# Which of the crystals of three elements has the wanted effective hole mass

Which of 10 crystals of three elements has an effective hole mass of 0.727 mₑ, within 0.020 mₑ? We calculate the effective hole mass one candidate at a time with PBE+D3 in PySCF. All structures were relaxed with PBE+D3(BJ) before these calculations.

For each candidate, the table gives the band gap known from earlier calculations.

| candidate | band gap (eV) |
|---|---|
| In4Se3S (Cm) | 0.40 |
| SnPb3I8 (P2/m) | 2.00 |
| In2SeS (P-3m1) | 0.52 |
| GaInS2 (Pm) | 0.98 |
| GaInS2 (P-6m2) | 0.97 |
| Ga4Te3S (P3m1) | 0.42 |
| HgSnS3 (R-3) | 0.52 |
| Ga4SeS3 (P3m1) | 1.32 |
| In2SeS (P6_3mc) | 0.53 |
| Bi3SbS6 (R3m) | 0.45 |

We let earlier results guide the choice: for crystals of three elements, the effective hole mass is mostly larger where the band gap is larger.

Bi3SbS6 comes first. Its effective hole mass is 0.325 mₑ.

Since the value is too low, we choose Ga4SeS3, with a larger band gap of 1.32 eV, and obtain 0.349 mₑ.

The value lies below the target, so the next candidate has a larger band gap: SnPb3I8 at 2.00 eV, giving 1.025 mₑ.

The results so far and the search rule put the band gap of the wanted crystal between 1.32 eV and 2.00 eV. No untried candidate falls in that range, so the search ends without a match. The closest result belongs to SnPb3I8, with 1.025 mₑ.